Calculations with r2SCAN, performed in VASP, are used to find the strain along [001] under uniaxial stress at which GaSb (zinc blende) has a mean nearest-neighbour distance of 2.6627 Å, allowing a deviation of 0.0006 Å. Calculations are available only at the settings -1.6, -0.8, 0, +0.8 and +1.6 %.

A first calculation at 0 % gives a value of 2.6571 Å. It is established that stretching a crystal usually moves its atoms apart. Since the value so far is too low, the search moved to +1.6 %, where the calculation gave 2.6630 Å. This is close enough to the target of 2.6627 Å, and the search stops. An interpolation between the calculated points places the exact value of 2.6627 Å at roughly +1.519 %.